The task is to find which of 10 crystals of space group I-4m2 has an effective electron mass of 0.21 mₑ, within 0.01 mₑ. The effective electron mass is calculated one candidate at a time with r2SCAN in VASP. Before these calculations, the structures were relaxed with PBEsol, which is a different method from the one used for the values here.

The table below lists the minimum direct gap for each candidate, as known from earlier calculations.

| candidate | minimum direct gap (eV) |
|---|---|
| Zn5TeS4 | 1.7 |
| Hf2SiSnO8 | 4.2 |
| Al2Ga5InN8 | 2.2 |
| ZrSi2GeO8 | 2.2 |
| ZrHfSi2S8 | 2.2 |
| ZrHfSi2Se8 | 1.3 |
| ZrHfSi2O8 | 5.7 |
| Si4Ge5Sn | 0.4 |
| ScAl2N3 | 3.0 |
| AlB2PN2 | 1.5 |

For crystals of space group I-4m2, earlier results suggest a trend: the minimum direct gap and the effective electron mass tend to rise together, so those with a larger minimum direct gap mostly have a larger effective electron mass. This guides which one to pick.

Starting with Zn5TeS4, the calculated effective electron mass is 0.19 mₑ. The result is below the target. I therefore moved to a crystal with a larger minimum direct gap, namely Al2Ga5InN8 (2.2 eV), which gives 0.20 mₑ. This crystal is the answer, since its result is within the tolerance of the target.